### Data for crystals of space group Pmm2: locating a given formation energy

Among 14 crystals of space group Pmm2, one with a formation energy of -3.1958 eV/atom is wanted, to within 0.1000 eV/atom. The formation energy is obtained for each candidate in turn with PBE, using CP2K 2026.2.

For each candidate, the volume per atom is already known from previous calculations and is tabulated below.

```
candidate     volume per atom (Å³)
Sr2ScTaO6                   13.574
Sc2Ga2SbAsP2                26.511
BaZr2PbO6                   15.246
GaInSbN                     22.027
GaInSbAs                    30.119
GeBi2Te2Se2                 33.540
AlGaB2P4                    16.464
TaNb3Bi4                    23.784
ZrHf2Nb                     21.755
Al4As3P                     22.824
ZrHfPb2O6                   14.631
Al4SbAs3                    25.188
Hf2Ti3W3Si8                 15.666
Ba2ScNbO6                   14.641
```

For crystals of space group Pmm2, previous results indicate that the volume per atom and the formation energy tend to rise together, a larger volume per atom mostly accompanying a higher formation energy. The next candidate is chosen with this in mind.

First, GeBi2Te2Se2 is calculated, giving a formation energy of -0.1417 eV/atom.

Since the result exceeds the target, ZrHf2Nb is chosen next for its smaller volume per atom of 21.755 Å³. Its value is 0.1136 eV/atom.

The value for ZrHf2Nb departs from the target, contrary to expectation from its volume per atom. Other factors play a part, and the search proceeds. Since the result exceeds the target, Sr2ScTaO6 is chosen next for its smaller volume per atom of 13.574 Å³. Its value is -3.1988 eV/atom.

Being within the tolerance, this crystal satisfies the search, and no further candidates are examined.